### Screening crystals that contain titanium for a chosen electronic permittivity

Calculations with r2SCAN in the unnamed plane-wave code, one candidate at a time, are to find which of 8 crystals that contain titanium has an electronic permittivity of 7.541 within 0.100.

The following table gives, for each candidate, the minimum direct gap obtained in earlier calculations.

| candidate | structure | minimum direct gap (eV) |
|---|---|---|
| TiZnN2 | P3m1 | 1.621 |
| Ti2SiGeO8 | I-4m2 | 3.124 |
| SrTiO3 | R3c | 2.476 |
| Ba2SrTi3O9 | Pm | 2.985 |
| BaCaTi2O6 | Amm2 | 2.916 |
| MgTiO3 | P4mm | 3.703 |
| CdTiO3 | R-3 | 3.609 |
| TiGeO4 | I-4m2 | 3.057 |

Since earlier results for crystals that contain titanium mostly pair a larger minimum direct gap with a lower electronic permittivity, the search is steered accordingly.

1. The calculation for TiZnN2, taken first, yields 10.738.
2. Since the result lies above the target, the next candidate should have a larger minimum direct gap. The choice is BaCaTi2O6 (2.916 eV), giving 5.315.
3. The last two results, joined by a straight line, point to a minimum direct gap of about 2.384 eV. Of the remaining crystals, SrTiO3, with 2.476 eV, is closest and gives 5.489.

No untried candidate has a minimum direct gap between 1.621 eV and 2.476 eV, the interval indicated by the results and by the rule guiding the search. The search therefore stops, with the 5.489 of SrTiO3 as the nearest result.